Finding the biaxial strain in the (001) plane at which AlIn3N4 (Cm) reaches a target mean nearest-neighbour distance

The target for AlIn3N4 (Cm) is a mean nearest-neighbour distance of 2.0281 Å, within 0.0010 Å. The setting to find is the biaxial strain in the (001) plane, and PET-OMAD-S calculations in UPET are used for it. Keep in mind that runs are restricted to -1.5, -0.75, 0, +0.75 and +1.5 %.

Run one is at 0 % and yields 2.0229 Å.

So far the result is too low. We know that stretching a crystal usually moves its atoms apart. That points to +0.75 %, which gives 2.0282 Å. This meets the target, and we stop.